The question here is which of 15 films with (11-20) faces that contain sulfur has an electron affinity of 4.28 eV, within 0.05 eV. The electron affinity is calculated one candidate at a time with PBEsol in VASP 6.6.1. The table below lists the band gap of each candidate, taken from earlier calculations.

```
candidate            crystal structure                    film  band gap (eV)
Zn3Cd2Se2S3(11-20)                 R3m                   8.0 Å           1.99
Zn2TeS(11-20)                     P3m1                   4.0 Å           2.94
ZnHgSeS(11-20)                     R3m                   4.1 Å           1.73
ZnCdSeS(11-20)                     R3m                   8.1 Å           1.76
Zn2CdSeS2(11-20)                  P3m1                   3.9 Å           2.42
Zn2Cd2SeS3(11-20)                  R3m                   8.0 Å           1.81
Ga2CS(11-20)                       R3m                   8.8 Å           0.74
BaAg2S2(11-20)                   P-3m1                   4.3 Å           1.30
LiAlS2(11-20)                      R3m                   7.5 Å           2.50
MgZn3HgS5(11-20)                   R3m                   3.9 Å           2.42
CdHg4S5(11-20)                     R3m                   6.2 Å           1.01
Cd4HgSe4S(11-20)                   R3m                   4.3 Å           1.73
MgZn3S4(11-20)                    P3m1                   5.7 Å           2.89
Li2Ga2S3O(11-20)                     –   8 Å, O at the surface           2.22
Zn7Al7P5S7N2(11-20)                  –  13 Å, N at the surface           1.69
```

Among films with (11-20) faces that contain sulfur, the electron affinity has mostly been found to decrease as the band gap becomes larger in earlier results, so this helped decide which candidate to try next.

The first candidate is Cd4HgSe4S(11-20), and its electron affinity comes out as 3.93 eV. The value is too low. The next choice is therefore BaAg2S2(11-20), which has a smaller band gap of 1.30 eV, and its result is 2.61 eV. Here the rule of thumb fails, because the result for BaAg2S2(11-20) moved away from the target. The band gap alone does not decide the outcome, so the search continues. Since the result is below the target, a crystal with a smaller band gap is chosen next. This is Ga2CS(11-20), whose band gap is 0.74 eV, and it gives 4.26 eV. The result is within the tolerance, which means this crystal is the answer, found after three runs.